At which pressure does the volume per atom of Al2Au2C3 (R3m) come to 12.895 Å³, within 0.020 Å³? We answer this with PBEsol calculations in Quantum ESPRESSO. At present, runs can be done only at 0, 1.5, 3 and 4.5 GPa.

At 0 GPa, the first run gives 13.171 Å³.

It is known that pressure lowers the volume per atom. With the value too high, the next setting is 3 GPa, and it gives 12.904 Å³.

This is close enough to the target, and the search ends after two runs.